Goal: among 14 crystals of space group Cmmm that contain nitrogen, find one with a bulk modulus of 152.7 GPa within 4.0 GPa. Each candidate is calculated in turn with SevenNet-0 using SevenNet 0.13.0. Each candidate's mean nearest-neighbour distance, known from earlier calculations, is shown in the table.

```
candidate     mean nearest-neighbour distance (Å)
YSc2InN4                                   2.3171
ScAlIn2N4                                  2.2213
Hf2TiNbN4                                  2.1990
ZrHf3N4                                    2.2612
YIn7N8                                     2.3496
YSc7N8                                     2.2464
Nb5MoN6                                    2.0961
Sc2GaInN4                                  2.2368
Ti6CN5                                     2.1240
YAlIn2N4                                   2.2428
Sc4GaInBi2N8                               2.2500
La2Sc4GaInN8                               2.2490
YAl7N8                                     2.0034
Nb4CN3                                     2.1948
```

The choice is guided by earlier results for crystals of space group Cmmm that contain nitrogen: where the mean nearest-neighbour distance is larger, the bulk modulus is mostly lower.

With Sc4GaInBi2N8 as the starting point, the result is 183.7 GPa.

With the value too high, YSc2InN4 is tried next for its larger mean nearest-neighbour distance of 2.3171 Å. Result: 178.6 GPa.

Since the result exceeds the target, YIn7N8 follows, with a larger mean nearest-neighbour distance of 2.3496 Å, and yields 154.6 GPa.

The search ends here, after three runs: this crystal meets the target, 152.7 GPa.